The share of Te replaced by S is adjusted until the volume per atom of GeSnTeSe (Amm2) lies within 0.20 Å³ of 26.31 Å³. Each run uses PBEsol as implemented in VASP 6.6.1. Runs could be carried out at 0, 33.3, 66.7 and 100 % and at no other setting.

At 66.7 %, the result is 24.06 Å³. The result lies below the target. To find the direction, a second run follows at 33.3 %, giving 25.38 Å³. A linear estimate puts the target at roughly 10 %. The nearest setting, 0 %, gives 26.36 Å³. The target was 26.31 Å³, and this result lies within the tolerance. The search therefore ends.